Goal: the thickness of a film with (11-20) faces at which the electron affinity of Al2CO (P-6m2) reaches 2.702 eV, within 0.030 eV. Calculations with PBE in VASP 6.6.1 answer this. All calculations use structures relaxed with LDA. The available settings are limited to 3.4, 5.1, 6.9 and 8.6 Å.

Run 1 at 3.4 Å gives 3.242 eV.

Since the first run, at an extreme setting, came out too high, settings on only one side are left. Next: 5.1 Å, giving 2.957 eV.

Still short of the target after a step in the right direction. The next run, at 6.9 Å, gives 2.838 eV.

The step helped but fell short, so we go further, to 8.6 Å, which gives 2.711 eV.

The result meets the target of 2.702 eV within tolerance, and the search is complete.